This section searches for the biaxial strain in the (001) plane that gives Si3GeO8 (C2) a density of 2.688 g/cm³, within 0.006 g/cm³, using PBE in VASP. Calculations are available only at the following settings: -2.25, -1.5, -0.75 and 0 %.

At 0 %, the first calculation gives 2.565 g/cm³. So far the result is too low, and stretching a crystal usually lowers its density. The search therefore moves to −0.75 %, on the side that corrects this, and obtains 2.605 g/cm³. From a straight line through the last two points, the target should lie near −2.31 %. The nearest setting we can use is −2.25 %, and it gives 2.685 g/cm³. This meets the target within the tolerance, and the search is complete after three runs.